Task: find which of 10 crystals that contain aluminium has a volume per atom of 16.8 Å³, within 0.5 Å³. The volume per atom is calculated for one candidate at a time, with PBE+D3(BJ) in VASP. The table lists the known mean atomic mass of each candidate.

| candidate | structure | mean atomic mass (u) |
|---|---|---|
| AlB7As8 | Fmm2 | 44 |
| Al5AsP4 | I-4 | 33 |
| AlAgSeO | Pmm2 | 57 |
| AlCuSe2 | I-42d | 62 |
| AlBiO3 | Pmm2 | 57 |
| AlB6SbN6 | Fmm2 | 21 |
| AlGa2B3P6 | Amm2 | 32 |
| Al2Ag2Se3S | P3m1 | 67 |
| Al6PN5 | P-6m2 | 22 |
| Al2Ga2BiAs3 | Pm | 78 |

The choice follows a trend seen in earlier results. For crystals that contain aluminium, those with a higher mean atomic mass mostly have a larger volume per atom.

Run 1 is AlAgSeO. The volume per atom comes out at 23.8 Å³. Above target. Next candidate: AlGa2B3P6, whose mean atomic mass is lower at 32 u. Result: 19.8 Å³. Too high, so we look for a lower mean atomic mass. AlB6SbN6 has 21 u. It gives 11.4 Å³. Too low. We choose Al6PN5, with a higher mean atomic mass of 22 u. It gives 16.5 Å³. This is the crystal that was looked for. The search ends after four runs.